# Screening crystals of space group Pm for a target maximum zone-centre phonon frequency without LO shift

We searched among 9 crystals of space group Pm for one with a maximum zone-centre phonon frequency without LO shift of 341 cm⁻¹, within 20 cm⁻¹, calculating the maximum zone-centre phonon frequency without LO shift with r2SCAN in the unnamed plane-wave code for one candidate at a time. The candidates and their volume per atom, taken from earlier calculations, are summarised in the following table.

\begin{tabular}{lr}
\hline
candidate & volume per atom (Å³) \\
\hline
Ga4SeS3 & 23.714 \\
ScAl2GaN4 & 11.603 \\
Ga7BAs8 & 21.423 \\
Si2GeSn & 24.181 \\
Si7PbC8 & 11.181 \\
Al4SeS3 & 24.038 \\
Ga7BP8 & 18.988 \\
Ga7BN8 & 10.553 \\
Cd4Te3Se & 33.587 \\
\hline
\end{tabular}

For crystals of space group Pm, a larger volume per atom has mostly been found alongside a lower maximum zone-centre phonon frequency without LO shift in earlier results, which informed the order in which candidates were examined.

For the first candidate, Ga7BAs8, we obtain a maximum zone-centre phonon frequency without LO shift of 554 cm⁻¹.

This is above the target, so we turned to a crystal with a larger volume per atom, namely Si2GeSn (24.181 Å³), which gives 459 cm⁻¹.

The value exceeds the target, and we therefore selected Cd4Te3Se, whose volume per atom of 33.587 Å³ is larger. Its calculation gives 171 cm⁻¹.

The search does not yield a crystal with the desired properties. On the basis of the results already in hand and the rule that directed the choice of candidates, such a crystal would have a volume per atom from 24.181 Å³ to 33.587 Å³, but none of the untried candidates lies in this range. The nearest approach to it came from Si2GeSn, with 459 cm⁻¹.